Here the question was which of 14 crystals of space group Pm reaches a mean nearest-neighbour distance of 2.54 Å, to within 0.03 Å. The candidates were done one after another with SevenNet-l3i5 in SevenNet. The mean atomic mass of every candidate was known beforehand. Here it is:

```
candidate,mean atomic mass (u)
HfTi3O8,37.5
Ni3PtGe4,82.7
Ga4In2Sb5P,95.7
GaInAsN,68.4
Al3InAsN3,39.1
Ni3PtSi2Ge2,71.6
Ni6Ru2Si3Ge,59.3
Ga3In3Te5Se,105.9
Si5Sn2Pb,73.1
Hf2NiPtSi4,90.4
HfTiCr2N2,59.7
ZrGeSn2O8,44.1
Ni3PdSi3Ge,54.9
Zn6WMoN8,49.0
```

The choice is guided by earlier results for crystals of space group Pm: in those, a higher mean atomic mass mostly came with a larger mean nearest-neighbour distance.

I started with Ga3In3Te5Se, which gives 2.95 Å. That is too high, so the next candidate should have a lower mean atomic mass: Si5Sn2Pb, with a mean atomic mass of 73.1 u. It gives 2.53 Å. This crystal is the answer, since its result is within the tolerance of the target.